### Crystals that contain nitrogen screened for a target minimum direct gap

Here the question is which of 11 crystals that contain nitrogen reaches a minimum direct gap of 5.676 eV within 0.100 eV, answered by calculating one candidate at a time with PBE+D3 in VASP.

The volume per atom of each candidate, known from earlier calculations, is listed in the following table.

| candidate | volume per atom (Å³) |
|---|---|
| GaAlN2 (Pmc2_1) | 11.0 |
| MgGeN2 (P3m1) | 12.1 |
| AlBPN (P-6m2) | 14.9 |
| Al3Ga2InN6 (P31m) | 11.6 |
| GaIn2N3 (P-3m1) | 11.7 |
| ZnSiN2 (R-3m) | 8.6 |
| AlBPN (R3m) | 11.5 |
| MgSiN2 (R3m) | 10.9 |
| ZnSiN2 (R3m) | 10.6 |
| AlB3N4 (P-6m2) | 11.1 |
| AlN (rock salt) | 8.3 |

For crystals that contain nitrogen, earlier results indicate that the minimum direct gap is mostly smaller where the volume per atom is larger. This relation was used to choose candidates.

Calculation starts with MgSiN2, which gives 1.558 eV. Below target. Next is AlN, chosen for its smaller volume per atom (8.3 Å³), with the result 5.641 eV. This crystal is therefore the one sought, and the search ends here.